### Biaxial strain in the (110) plane needed to reach a target mean nearest-neighbour distance in GeFe2O4 (spinel)

For GeFe2O4 (spinel), the question is which biaxial strain in the (110) plane gives a mean nearest-neighbour distance of 1.879 Å, within 0.001 Å. Calculations with PBEsol, run in VASP 6.6.1, are used to answer it. The data set covers the settings -1.2, 0, +1.2 and +2.4 % and no others.

The first run, at 0 %, gives 1.875 Å. Because stretching a crystal usually moves its atoms apart, a result that is too low tells us which side to search on. The next run uses +2.4 % and gives 1.883 Å. The last two results, joined by a straight line, reach the target at about +1.2 %. Taking the nearest available setting, +1.2 %, gives 1.879 Å. That result is close enough to the target of 1.879 Å, and no further runs are needed.